The question is at which biaxial strain in the (0001) plane the volume per atom of Mg3ZnO4 (R3m) reaches 10.00 Å³, within 0.02 Å³. We answer it with PBE calculations in VASP. Keep in mind that the calculations are available at -1, 0, +1 and +2 % and at no other settings.

A first calculation at 0 % returns 9.83 Å³.

At this point the result is too low. It is known that stretching a crystal usually gives it more volume. Following that, the next run uses +2 %, and the value there is 10.15 Å³.

A linear estimate from the last two runs puts the target near +1.1 %. We run at +1 %, the closest available setting, and get 9.99 Å³.

That result is close enough to the target, and the search ends.